Among 9 crystals that contain antimony, a crystal with a band gap of 2.81 eV, within 0.08 eV, was sought. The band gap was calculated for one candidate at a time with HSE06@PBE in GPAW. Atomic positions and cell parameters were taken from earlier relaxations with PBE.

The mean atomic mass of each candidate, known beforehand, is listed below.

```
candidate       structure  mean atomic mass (u)
Tl3SbS3               R3m                 118.7
B6Sb                 R-3m                  26.7
BaNbSbO6             P312                  49.8
InSbTe3                Cc                 123.9
K4ZnSbAs              R3m                  59.8
GaBSbP                R3m                  58.3
GaAlSb2               R3m                  85.1
Al2Ga2InSbAs4          Cm                  73.0
Al2Ga2InSb2As3         Cm                  77.7
```

Earlier results for crystals that contain antimony show that those with a higher mean atomic mass mostly have a smaller band gap. This trend guided the choice of candidates.

1. The calculation for InSbTe3, taken first, yields 1.08 eV.
2. Too low. Moving to a lower mean atomic mass, the next candidate is Al2Ga2InSb2As3 (77.7 u), which yields 0.83 eV.
3. Against the rule of thumb, Al2Ga2InSb2As3 lies further from the target. Other factors than the mean atomic mass evidently matter. The search continues. Since the value falls short of the target, B6Sb was taken next because of its lower mean atomic mass of 26.7 u. The result is 2.81 eV.

The result matches the target of 2.81 eV within the tolerance, so this is the crystal sought.